The share of Cd replaced by Mg at which the density of CdSe (zinc blende) reaches 3.228 g/cm³, within 0.100 g/cm³, was sought by calculations at the PET-MAD-S 1.6 level with UPET. Calculations can be performed only at the following settings: 0, 25, 50, 75 and 100 %.

The search was started at 75 %. The result was 3.864 g/cm³.

The first value lies above the target. To establish which way to proceed, a second run was carried out at 100 %. The result was 3.248 g/cm³. This lies within the tolerance, and the search is ended.